This search covers 8 crystals that contain hafnium. The target is a density of 7.18 g/cm³, within 0.30 g/cm³. We run PBEsol in the unnamed code for one candidate at a time.

The table below lists the known mean atomic mass of each candidate.

| candidate | structure | mean atomic mass (u) |
|---|---|---|
| La2HfFeS6 | Fm-3m | 70.45 |
| HfTaNbC3 | P3m1 | 81.40 |
| ZrHfTi2O8 | C222 | 41.12 |
| ZrHf3N4 | P-6m2 | 85.34 |
| HfSi3Ge2Sn2O16 | Pmm2 | 37.56 |
| Hf8Cr | I4/mmm | 164.44 |
| Hf3Si3N8 | R3 | 52.27 |
| HfTiMo2O8 | P2/m | 45.52 |

Which candidate comes next? For crystals that contain hafnium, earlier results help. A higher mean atomic mass there mostly means a higher density.

1. For ZrHfTi2O8, the first candidate, the density is 5.38 g/cm³.
2. This is too low. So we pick a crystal with a higher mean atomic mass: La2HfFeS6, with 70.45 u. It gives 5.94 g/cm³.
3. Too low. We move to a higher mean atomic mass and choose ZrHf3N4, whose mean atomic mass is 85.34 u. The result is 12.31 g/cm³.
4. From the last two points, a straight line suggests a mean atomic mass near 73.35 u. We take HfTaNbC3, which has 81.40 u. The result is 11.90 g/cm³.

After four runs, no crystal was found. The results point to a mean atomic mass from 70.45 u to 81.40 u. None of the remaining candidates falls in this window. La2HfFeS6 came closest, at 5.94 g/cm³.